### Finding the biaxial strain in the (0001) plane that brings NaRhO2 (R-3m) to a chosen volume per atom

This search asks which biaxial strain in the (0001) plane gives NaRhO2 (R-3m) a volume per atom of 11.169 Å³, to within 0.040 Å³. Each step is a PBEsol calculation in SIESTA. Each candidate setting must come from this list: -3, -1.5, 0, +1.5 and +3 %.

We start at 0 % and obtain 10.796 Å³. So far the result is too low, and physics points the way: stretching a crystal usually gives it more volume. The search therefore tries +1.5 % and obtains 10.979 Å³.

A linear estimate places the target around +3.1 %. We take the nearest setting, +3 %, and obtain 11.167 Å³. That is within the tolerance, so the search stops here.